### Selecting a crystal by change in volume per atom from chlorine-doped crystals

Candidates come from a set of 9 chlorine-doped crystals, and MACE-MPA-0 calculations in MACE give the change in volume per atom of each in turn until one reaches 3.7 %, within 0.1 %.

Earlier calculations provide the following values of the distance to the site's neighbours for the candidates.

```
candidate   crystal structure                                                               defect  mean distance to neighbours (Å)
CdCuAgSiS4                I-4                                           Cl-doped, cell of 32 atoms                           2.8973
ReW2O9                   Cmmm                                           Cl-doped, cell of 24 atoms                           2.5026
Cu2O                     Cmme  Cl-doped, +2.4% biaxial strain in the (110) plane, cell of 24 atoms                           2.2131
HfTiS4                     Pc                                           Cl-doped, cell of 24 atoms                           2.6161
Nb2SnC               P6_3/mmc                                           Cl-doped, cell of 32 atoms                           2.4557
RhIr3O8                  Cmmm                                           Cl-doped, cell of 24 atoms                           2.2145
HgCdTe2                   R3m                                           Cl-doped, cell of 28 atoms                           3.1106
BaTi2As2O              P4/mmm                                           Cl-doped, cell of 24 atoms                           2.4193
Ta4C3                     R3m                                           Cl-doped, cell of 28 atoms                           2.4260
```

The search draws on earlier results for chlorine-doped crystals, which show that a larger distance to the site's neighbours mostly comes with a smaller change in volume per atom.

We start with Cl-doped ReW2O9, which gives 3.1 %. Too low, so we turn to Cl-doped BaTi2As2O, whose distance to the site's neighbours of 2.4193 Å is smaller. It gives 3.7 %. Cl-doped BaTi2As2O meets the target with 3.7 %, after two runs.